Search log for GaCu3N (Pm-3m): which pressure gives a density of 7.70 g/cm³, with a tolerance of 0.02 g/cm³? Each point is a PBEsol calculation in VASP. Available settings for the runs: 0, 2.5, 5, 7.5 and 10 GPa, and no others.

Starting point 0 GPa yields 7.56 g/cm³. With the value too low and the fact that pressure raises the density, 2.5 GPa is the next setting to run. It yields 7.69 g/cm³. This meets the tolerance. Search finished.